# Search for the pressure at which CaMgCuO3 (Imm2) reaches a given volume per atom

At which pressure does the volume per atom of CaMgCuO3 (Imm2) reach 10.2 Å³, within 0.1 Å³? Calculations with PBEsol in Quantum ESPRESSO 7.5 answer this. Only the settings 0, 4, 8 and 12 GPa are available for runs.

The search starts at 0 GPa with a result of 11.1 Å³. The current value is too high. Since pressure lowers the volume per atom, the next run uses 4 GPa, which gives 10.8 Å³. The last two runs give a linear estimate of about 12.0 GPa, so the next run is at 12 GPa, the nearest available setting. It gives 10.2 Å³. That is close enough to 10.2 Å³, and no further runs are made.